To find the biaxial strain in the (100) plane that gives SnSiO4 (P2_1) a density of 3.315 g/cm³ (within 0.006 g/cm³), I ran UPET with PET-MAD-S 1.6 at several settings. Keep in mind that the settings are limited to -2, -1, 0, +1 and +2 %.

The starting point was 0 %, which gave 3.245 g/cm³.

So far the value is too low. Since stretching a crystal usually lowers its density, the next setting should be -2 %. It gives 3.328 g/cm³.

The target sits between what -2 % and 0 % gave. A run at -1 %, between them, gave 3.298 g/cm³.

No setting hits the target. -2 % and -1 % sit next to each other, and 3.315 g/cm³ falls between their results. Neither is close enough. The best is -2 % at 3.328 g/cm³. Linear interpolation puts the target at about -1.6 %.